At what biaxial strain in the (111) plane does ZrPtGe (half-Heusler) have an in-plane stress of -3.3 GPa, within 0.6 GPa? PBEsol runs in GPAW 26.7.0 are used to find out. Runs are possible only at -2, -1, +1 and +2 %.

A first calculation at -2 % returns -6.0 GPa. The value so far is too low. Since more stretching needs more tensile stress, the next setting is +1 %. It gives 2.8 GPa.

From the last two runs, a linear estimate gives roughly -1.1 %. -1 % is the nearest setting on offer, and it yields -2.9 GPa. This lies within the tolerance. Done in three runs.